Calculations with r2SCAN+D4 in VASP 6.6.1 were run to find the biaxial strain in the (0001) plane that brought the effective electron mass of CaCO3 (R-3c) to 1.78 mₑ within 0.01 mₑ. No runs could be made outside the settings -0.8, 0, +0.8 and +1.6 %.

The first run, at 0 %, gave 1.84 mₑ.

Too high. A further run at +0.8 % was made to establish the direction and returned 1.78 mₑ. At +0.8 %, the value of 1.78 mₑ was within tolerance, and the search ended after two runs.